Calculations with r2SCAN in GPAW were used to determine at which pressure the mean nearest-neighbour distance of SrAl2Si2 (P-3m1) comes to 2.6420 Å, within 0.0030 Å. Runs are available at 0, 1.5, 3 and 6 GPa and at no other settings, which means the setting in question can only be one of these.

A first calculation at 6 GPa yields 2.5962 Å. It is known that pressure usually brings the atoms closer together. With the current value too low, this pointed the search toward 3 GPa, and the run there gave 2.6252 Å. A straight line through the last two runs reaches the target at about 1.3 GPa, so the nearest available setting, 1.5 GPa, is taken next and gives 2.6415 Å. The result is within the tolerance of the target, which concludes the search.